Finding the biaxial strain in the (001) plane that gives Al3Ga3PN5 (Cm) a chosen volume per atom

Calculations with PBEsol in VASP 6.6.1 are used to find the biaxial strain in the (001) plane at which the volume per atom of Al3Ga3PN5 (Cm) comes to 12.0 Å³, within 0.1 Å³. Calculations can be run only at the settings -1.5, 0, +1.5 and +3 %, so the answer has to be taken from among these values.

The first run, at 0 %, gives 12.3 Å³.
Here the value is too high, and stretching a crystal usually gives it more volume. This points to -1.5 % as the next setting, which yields 12.0 Å³.
This meets the target of 12.0 Å³ within the tolerance, and no further runs are needed.